The aim here is to find the biaxial strain in the (0001) plane at which InAlN2 (P3m1) has a mean nearest-neighbour distance of 1.9646 Å, give or take 0.0005 Å, using calculations with PBEsol in SIESTA. The calculations can only be run at a fixed set of settings, however: 0, +0.5, +1 and +1.5 %.

We begin at 0 %, which yields 1.9609 Å. At this point the value is too low. It is well established that stretching a crystal usually moves its atoms apart, so +1 % is the sensible next step. It gives 1.9680 Å. Drawing a straight line through the two most recent results puts the target near +0.52 %. We run at +0.5 %, the closest setting on offer, and get 1.9644 Å. That lies within the tolerance, and no further runs are needed.